Which of these 15 crystals that contain aluminium reaches a minimum direct gap of 3.58 eV, to within 0.20 eV? Candidates were calculated one by one, HSE03 in VASP 6.6.1. Structures were not relaxed at this level but taken from a PBE relaxation.

The mean atomic mass of each candidate is already known:

| candidate | structure | mean atomic mass (u) |
|---|---|---|
| Al3Sb2As | P3m1 | 67 |
| YAl4BN6 | P3m1 | 24 |
| AlBiO4 | P6_3mc | 50 |
| ScAlN2 | P3m1 | 25 |
| InAlN2 | Pmn2_1 | 42 |
| AlGaInAs3 | P3m1 | 73 |
| La2ScAlO6 | P4/mmm | 45 |
| Al2GaAsP2 | P3m1 | 43 |
| Al3SbAsP | Imm2 | 51 |
| AlN | zinc blende | 20 |
| LaAlO3 | cubic perovskite | 43 |
| Al2GaBN4 | Pm | 24 |
| Y3AlIn2N6 | P4mm | 51 |
| AlGa2InO6 | R3 | 38 |
| ScAl2Ga3N6 | P3m1 | 33 |

Previous results for crystals that contain aluminium say that a higher mean atomic mass mostly means a smaller minimum direct gap, at least within this group. The search relies on that. Starting with Al3SbAsP, the minimum direct gap comes out as 1.68 eV. Below target, so the next candidate has a lower mean atomic mass: ScAl2Ga3N6 at 33 u. It gives 3.48 eV. This crystal meets the target within the tolerance. Total: two runs.